Target: a uniaxial stress of 0.59 GPa for PbTeO3 (P2_1/m), to within 0.10 GPa. Variable: strain along [010] under uniaxial stress. Calculations: r2SCAN+rVV10, VASP. Calculations are available only at -2, -1, +1 and +2 %.

At −2 %, the calculation yields −1.48 GPa.

The result is too low. The next setting, +1 %, was taken on the side indicated by the fact that more stretching needs more tensile stress. It gave 0.64 GPa.

The deviation from the target 0.59 GPa is within the tolerance, so the search stops here.